## Selecting from crystals of space group Cm that contain phosphorus by shear modulus

Among 14 crystals of space group Cm that contain phosphorus, we look for a shear modulus of 35.4 GPa, to within 0.7 GPa, running MACE-MPA-0 in MACE 0.3.16 for one candidate after another.

Known values of the formation energy, from earlier calculations, for each candidate:

| candidate | formation energy (eV/atom) |
|---|---|
| Ga5Sb2As2P | -0.266 |
| Al6AsP5 | -0.314 |
| Al2Ga4SbPN4 | -0.395 |
| Al4Ga2InAs6P | -0.415 |
| In6As5P | -0.244 |
| Al3AsPN | -0.613 |
| Al5Sb2As2P | -0.353 |
| Al4In2As5P | -0.400 |
| In5Sb2As2P | -0.175 |
| GaIn5As5P | -0.259 |
| Ga2In4AsP5 | -0.288 |
| In6Sb3As2P | -0.012 |
| AlGa5AsP5 | -0.285 |
| Al5Ga3As7P | -0.449 |

Earlier results for crystals of space group Cm that contain phosphorus show that those with a higher formation energy mostly have a lower shear modulus. This guides the choice. Starting with Al4Ga2InAs6P gives 32.7 GPa. With the value too low, Al5Ga3As7P is tried next for its lower formation energy of -0.449 eV/atom. Result: 35.7 GPa. This is the crystal that was looked for. It meets 35.4 GPa, and the search needed two runs.